Finding the pressure that gives HgO (C2/c) a chosen volume per atom

At which pressure does the volume per atom of HgO (C2/c) reach 17.07 Å³, within 0.08 Å³? This section answers the question with rVV10 calculations in the unnamed plane-wave code. You may choose only among 0, 1.5, 3, 4.5 and 6 GPa, since no other settings can be run.

As a starting point, we take 4.5 GPa. The result is 15.73 Å³. We know that pressure lowers the volume per atom. With the current value too low, this points to 3 GPa as the next setting, which gives 16.09 Å³.

A straight line through the last two runs reaches the target at about −1.1 GPa. The nearest available setting is 0 GPa, which gives 17.09 Å³. With this result close enough to 17.07 Å³, the search ends after three runs.